To find the biaxial strain in the (010) plane at which the mean nearest-neighbour distance of AlGaIn2As4 (Pm) comes to 2.5481 Å (within 0.0010 Å), I did a series of PET-OMat-S calculations with UPET. The setup allows runs at 0, +0.75, +1.5 and +2.25 %, but not at any other setting.

The first run, at 0 %, gave 2.5298 Å. With the current value too low, and given that stretching a crystal usually moves its atoms apart, the sensible next step was +0.75 %. It produced 2.5397 Å.

Going by a straight line through the last two points, about +1.39 % should hit the target. The nearest setting, +1.5 %, gave 2.5484 Å. Since that falls inside the tolerance, no further runs were needed. In total it took three runs.